In search of the right pressure: the Fermi velocity of CoNiTe2 (P-3m1)

My question here is simple: what pressure brings the Fermi velocity of CoNiTe2 (P-3m1) to 3.393 ×10⁵ m/s, give or take 0.030 ×10⁵ m/s? To find out, I ran LDA calculations in Quantum ESPRESSO. The structures themselves come from an earlier relaxation with PBE. The settings available to me were limited to 0, 5, 10 and 20 GPa.

The first calculation, at 0 GPa, comes out at 3.310 ×10⁵ m/s. Because I had started at an extreme setting and fallen short, there was only one direction left to go. I moved to 10 GPa and obtained 3.576 ×10⁵ m/s.

Fitting a straight line to the last two runs points to about 3.1 GPa. The nearest setting, 5 GPa, gives 3.461 ×10⁵ m/s. The search finishes without a match. The target of 3.393 ×10⁵ m/s falls between the results for the neighbouring settings 0 GPa and 5 GPa, yet both miss it by more than the tolerance. I would pick 5 GPa, at 3.461 ×10⁵ m/s, as the closest, and a straight line between the two results crosses the target at roughly 2.7 GPa.